**A target density of states near the Fermi level among films that contain titanium**

The search covers 15 films that contain titanium for a density of states near the Fermi level of 1.284 states/eV per atom, within 0.030 states/eV per atom. Each candidate is run separately with PBEsol in VASP 6.6.1.

Each candidate's mean nearest-neighbour distance, taken from earlier calculations:

| candidate | crystal structure | film | mean nearest-neighbour distance (Å) |
|---|---|---|---|
| Zr2HfTiN2(010) | Amm2 | 3.8 Å | 2.129 |
| Ti2TaW3(11-20) | P3m1 | 6.7 Å | 2.668 |
| TiSi(010) | Cmmm | 16.5 Å | 2.618 |
| HfTiSi2(100) | Pmn2_1 | 5.5 Å | 2.476 |
| Ti2VN3(001) | I4/mmm | 12.5 Å | 2.022 |
| Ti3TaAl6Ni2(100) | P2/m | 20.2 Å | 2.547 |
| ZrTi(100) | Pmmn | 10.7 Å | 2.850 |
| TiNiSi2(001) | Pmmn | 14.5 Å | 2.356 |
| TiMoN(110) | I4_1md | 7.4 Å | 1.975 |
| TiCd(100) | P4/nmm | 7.2 Å | 2.751 |
| TiS(10-10) | NiAs type | 11.1 Å | 2.396 |
| TiW(010) | Cmmm | 6.8 Å | 2.676 |
| TiAg(100) | P4/nmm | 10.1 Å | 2.752 |
| TiAl(100) | P4/nmm | 8.4 Å | 2.666 |
| Ti2SiGe(010) | C2/m | 7.3 Å | 2.613 |

The choice is guided by earlier results for films that contain titanium: a larger mean nearest-neighbour distance has mostly come with a higher density of states near the Fermi level.

TiS(10-10) comes first. Its density of states near the Fermi level is 0.830 states/eV per atom.

The result is too low. Next comes TiAg(100), whose mean nearest-neighbour distance is larger (2.752 Å). It gives 0.791 states/eV per atom.

The result for TiAg(100) moved away from the target, against the rule of thumb, so mean nearest-neighbour distance is not all that counts. The search goes on. To go up, the next choice is ZrTi(100), whose mean nearest-neighbour distance of 2.850 Å is larger. It gives 1.302 states/eV per atom.

That matches the target of 1.284 states/eV per atom, so this is the crystal sought, found after three runs.